We look for the strain along [100] under uniaxial stress at which MgZnO2 (Cm) has a volume per atom of 11.71 Å³, within 0.01 Å³, using PET-MAD-S 1.6 in UPET. We can run the calculations at -3, -2, -1 and 0 %, and at no other settings.

At 0 %, the first result is 11.79 Å³. Because stretching a crystal usually gives it more volume, a value that is too high calls for -1 % next. This run gives 11.75 Å³. A linear estimate from the last two runs puts the target near -2.0 %. We run at -2 %, the closest setting available, and get 11.71 Å³. This meets the target of 11.71 Å³ within the tolerance, so no further runs are needed. In total the search took three runs.